Crystals of space group P6/mmm screened by mean nearest-neighbour distance

This experiment searches 14 crystals of space group P6/mmm for a mean nearest-neighbour distance of 2.6163 Å, with a tolerance of 0.0200 Å. The mean nearest-neighbour distance of each candidate is obtained separately with MACE-MPA-0 in MACE 0.3.16. The mean atomic mass of each candidate is already known and is listed below.

```
candidate,mean atomic mass (u)
SrB2,36
LaYRu6Sn4,109
YCo3Ir2,108
CaAl9Pt2,56
SrPd5,103
TiGa2,62
Cs2Mg3SeN2,56
CaCd2,88
LaFe3Sn2,91
CaGe2,62
YGa5,73
HfTiB4,45
LaRh3B2,78
VAl2,35
```

Earlier work on crystals of space group P6/mmm shows that a higher mean atomic mass is mostly found together with a larger mean nearest-neighbour distance, and this is used to direct the search.

Candidate 1: CaCd2. Result: 3.0767 Å.

Above target. Next: HfTiB4, lower mean atomic mass (45 u). Result: 2.0086 Å.

Linear estimate from the last two results: a mean atomic mass of about 69 u. The closest candidate left is YGa5, at 73 u, which gives 2.8023 Å.

The result exceeds the target. The next candidate therefore has a lower mean atomic mass: CaAl9Pt2 (56 u), which gives 2.6269 Å.

That identifies the crystal in question, and the search stops here.